We want to know the biaxial strain in the (110) plane at which TiH2 (I4/mmm) has a Fermi velocity of 2.62 ×10⁵ m/s, to within 0.02 ×10⁵ m/s. The runs below were done with PBEsol in Quantum ESPRESSO 7.5. Results can be looked up for the settings -1, -0.5, +0.5 and +1 %, but not for any intermediate setting.

Starting at +0.5 %, we obtain 2.32 ×10⁵ m/s. The result is below the target. A single run does not tell us the direction, so a second one follows at -0.5 %, giving 2.50 ×10⁵ m/s. Drawing a straight line through the last two results, we expect the target at about -1.17 %. The run at -1 %, the nearest setting we can use, gives 2.61 ×10⁵ m/s. This meets the target within the tolerance. In total the search took three runs.